Here's the question. At what biaxial strain in the (001) plane does the minimum direct gap of ZrO2 (P4_2/nmc) reach 6.214 eV, within 0.008 eV? We answer it with HSE06@PBE calculations in GPAW 26.7.0. We didn't relax the structures in this step. They'd been relaxed with PBEsol before. Runs are possible at -1.5, -1, -0.5 and 0 %. That's the full list.

We start at 0 %. That gives 6.191 eV. Too low at the extreme setting. So we can drop that end and look only the other way. -0.5 % is next. The result is 6.229 eV. So the search ends without a match. The target is 6.214 eV. It sits between -0.5 % and 0 %. There is no setting between those two. The best we have is -0.5 %, which gives 6.229 eV. A linear estimate puts the target at about -0.30 %.